Worked example: choosing among crystals of space group R-3 by band gap

The task is to pick from 12 crystals of space group R-3 the one whose band gap comes within 0.2 eV of 6.1 eV. Calculations with HSE06 in the unnamed plane-wave code are run for one candidate at a time.

The formation energy of every candidate is already known from earlier calculations, and the values are collected in the following table.

| candidate | formation energy (eV/atom) |
|---|---|
| La2CdSiO6 | -2.83 |
| ZnGeS3 | -0.41 |
| InPF6 | -2.57 |
| ZnGeO3 | -1.64 |
| ZnGeSe3 | -0.32 |
| Ba2TaBiO6 | -2.58 |
| InSbF6 | -2.29 |
| CoPtCl6 | -0.73 |
| La2ScInO6 | -3.11 |
| PdSnCl6 | -0.63 |
| La2MnZnO6 | -2.66 |
| CaLa2MnO6 | -2.93 |

Earlier results for crystals of space group R-3 show that formation energy and band gap mostly move in opposite directions, so that a higher formation energy tends to go with a smaller value of band gap. We use this to guide the choice among the candidates.

The first candidate is InSbF6, and its band gap comes out as 4.8 eV.

That falls short, so we pick a candidate with a lower formation energy, namely CaLa2MnO6 (-2.93 eV/atom), which yields 4.3 eV.

With CaLa2MnO6 the value moved the wrong way, which shows that the formation energy is not the only thing that matters. We carry on. Since the result is too low, we choose La2ScInO6, whose formation energy of -3.11 eV/atom is lower. The calculation gives 6.0 eV.

The result meets the condition, so this is the crystal sought, found after three runs.